Picking a crystal by formation energy from crystals that contain hafnium

I go through 9 crystals that contain hafnium one by one, calculating the formation energy with r2SCAN in VASP, until one is within 0.100 eV/atom of -2.376 eV/atom.

The mean nearest-neighbour distance of every candidate is known from earlier calculations. I list them here.

```
candidate	mean nearest-neighbour distance (Å)
HfTi2GeO8 (Pmm2)	1.8902
HfB (rock salt)	2.4119
Hf3Si2 (P4/mbm)	2.6193
HfSn3O8 (Immm)	2.0650
ZrHf5Si2O16 (I-4m2)	1.8921
HfTi2CN2 (Immm)	2.1726
Hf2NbIrO8 (Cmm2)	2.0122
ZrHf2GeO8 (C2/m)	1.9740
HfGeO4 (P2_1/c)	1.9176
```

In earlier results for crystals that contain hafnium, mean nearest-neighbour distances and formation energies mostly rise together, a larger mean nearest-neighbour distance with a higher formation energy. That guides which candidate I try. First candidate: ZrHf2GeO8. Its formation energy comes out as -3.295 eV/atom. The result is too low. Next is HfTi2CN2, with a mean nearest-neighbour distance of 2.1726 Å, which is larger. It gives -1.700 eV/atom. Taking the last two results as a straight line, the target lies at a mean nearest-neighbour distance near 2.0884 Å, so I calculate HfSn3O8 (2.0650 Å) next: -2.385 eV/atom. That is the one. I stop here.